Finding the right effective electron mass among crystals that contain arsenic

Among 13 crystals that contain arsenic, is there one whose effective electron mass comes to 0.53 mₑ, within 0.04 mₑ? The effective electron mass of each candidate is worked out in turn, using PBE+D3(BJ) in GPAW 26.7.0. Earlier calculations already give the band gap of each candidate, as the table below shows.

| candidate | structure | band gap (eV) |
|---|---|---|
| AsPF10 | P-1 | 4.05 |
| MoAsF | R3m | 1.07 |
| ZnCdAs2S6 | C2 | 1.51 |
| Sb2AsPS6 | Cm | 1.20 |
| As4Se3SI4 | Pm | 0.99 |
| Mg2AsI | R3m | 0.84 |
| HfTiAs2Br2 | Pm | 0.94 |
| AsCl5 | P2_1/c | 1.32 |
| HfAsI | P3m1 | 1.21 |
| Al4Sb2AsP | Cm | 0.50 |
| BaMg2As2 | P-3m1 | 1.04 |
| Al4SbAsP2 | Pmm2 | 0.54 |
| AlGa2As3 | P3m1 | 0.75 |

Earlier results for crystals that contain arsenic show that those with a larger band gap mostly have a larger effective electron mass as well, which helps to guide the choice. The search opens with BaMg2As2, and the result is 0.36 mₑ. Too low, so we turn to a larger band gap, choosing AsCl5 (1.32 eV), which gives 1.07 mₑ. Joining the last two results with a straight line gives a band gap of about 1.11 eV for the target, and among the remaining crystals MoAsF (1.07 eV) lies nearest. Its result is 0.85 mₑ. That brings the search to a close, empty-handed. Both the rule used to pick candidates and the results in hand indicate that the crystal sought would have a band gap in the range from 1.04 eV to 1.07 eV. There is, though, no candidate yet to be tried within that range. Across all three runs, the nearest figure was 0.36 mₑ, for BaMg2As2.